**Tuning the mean nearest-neighbour distance of AlGa3O6 (R3) through the biaxial strain in the (0001) plane**

We look for the biaxial strain in the (0001) plane that brings the mean nearest-neighbour distance of AlGa3O6 (R3) to 1.983 Å, with a tolerance of 0.003 Å. The calculations use PBE as implemented in VASP 6.6.1. The calculations are limited to a fixed set of settings, namely 0, +1.5, +3 and +4.5 %.

We start at +1.5 %, which gives 1.944 Å.

So far the value is too low. Since stretching a crystal usually moves its atoms apart, the next run moves to the side that this points to, with +3 %, and gives 1.962 Å.

From a linear estimate based on the last two runs, the target lies at about +4.8 %. Running at +4.5 %, the nearest available setting, yields 1.981 Å.

With the result inside the tolerance around the target of 1.983 Å, the search is complete.